This page records a search for the biaxial strain in the (001) plane that brings the mean nearest-neighbour distance of Al3InAs3N (Cm) to 2.175 Å (tolerance 0.001 Å), using PBEsol as implemented in VASP. Only the following settings can be computed: 0, +1, +2 and +3 %.

The search begins at 0 %, where the result is 2.164 Å. So far the value is too low. It is known that stretching a crystal usually moves its atoms apart. The search therefore continues with +1 %, and the result is 2.170 Å. A straight line through the last two runs reaches the target at about +1.8 %. The nearest available setting, +2 %, gives 2.175 Å. This value meets the target within the tolerance, and the search is therefore complete.